The question is which biaxial strain in the (0001) plane gives InAlN2 (R-3m) a minimum direct gap of 2.216 eV, with a tolerance of 0.010 eV. PBEsol calculations in VASP settle it. Runs are restricted to -0.5, 0, +0.5 and +1 %, and the search is confined to these settings.

A first run at 0 % yields 2.279 eV. The value is too high. One run gives no direction, so the next run is at −0.5 %, giving 2.345 eV.

The last two runs, joined by a straight line, point to about +0.48 %. At +0.5 %, the nearest available setting, the result is 2.212 eV. That result is within the tolerance, and the search stops after three runs.